The aim was to find the biaxial strain in the (001) plane at which the mean nearest-neighbour distance of Ta2VC3 (I4/mmm) came to 2.141 Å, within 0.001 Å. The runs used PET-OMat-S in UPET. Only a fixed set of settings was available for the simulations: -0.75, 0, +0.75 and +1.5 %.

Starting at 0 %, the calculation returned 2.148 Å. That was too high, and a single run could not show which way to go, so a second run followed at +0.75 %. It gave 2.141 Å. This result fell within the tolerance, so no further runs were needed. In all, the search took two runs.